Tuning the volume per atom of ZrAlN2 (P-3m1) through the share of Zr replaced by Hf

This section asks which share of Zr replaced by Hf gives ZrAlN2 (P-3m1) a volume per atom of 10.478 Å³, within 0.010 Å³. Each run is a PBE calculation in VASP. The choice is restricted to the settings 0, 25, 50, 75 and 100 %, since runs are possible at these values only.

The search begins at 50 %, with a result of 10.513 Å³.

Since the result is too high and the direction is not yet known, a second run at 25 % is needed. It yields 10.568 Å³.

From a linear estimate based on the last two runs, the target lies at about 66 %. Running at 75 %, the nearest available setting, yields 10.456 Å³.

The target of 10.478 Å³ falls in the gap between two neighbouring settings, 50 % and 75 %. Since neither result is within the tolerance, there is no setting to report. The best available is 75 %, which gives 10.456 Å³, and a linear estimate between the two places the target at about 65 %.

For reference, every run described above is collected in the following table, in the order it was carried out.

```
share replaced (%),volume per atom (Å³)
50,10.513
25,10.568
75,10.456
```